### Search among crystals of four elements for a target minimum direct gap

This search runs through 11 crystals of four elements one at a time, calculating the minimum direct gap with HSE06 in VASP, until one gives 4.37 eV within 0.20 eV. The crystal structures were relaxed beforehand with PBE. The following table gives the mean atomic mass of each candidate, known before the search.

```
candidate     structure  mean atomic mass (u)
Bi2Sb2Te3Se3         Cm                128.12
Zr2HfTiO8          Cmmm                 44.73
LaScSb2O6           R3m                 52.34
LaAgSO             P3m1                 73.71
Ga3InB4O12          R32                 27.96
Sc8AlInN10          P-1                 32.08
AlGaWO6         P-42_1m                 41.84
Sc3Ga3WO12           R3                 37.89
Cs2GeSnI6          P4/m                121.86
CdHgTeSe            R3m                129.89
TiCd2GeO6            R3                 44.13
```

The choice of the next candidate follows a trend from earlier results for crystals of four elements: where the mean atomic mass is higher, the minimum direct gap is mostly smaller.

The search starts with Sc8AlInN10, which gives 2.17 eV. The value is too low. The candidate Ga3InB4O12 has a lower mean atomic mass, 27.96 u, and its result is 4.36 eV. The search ends with this crystal.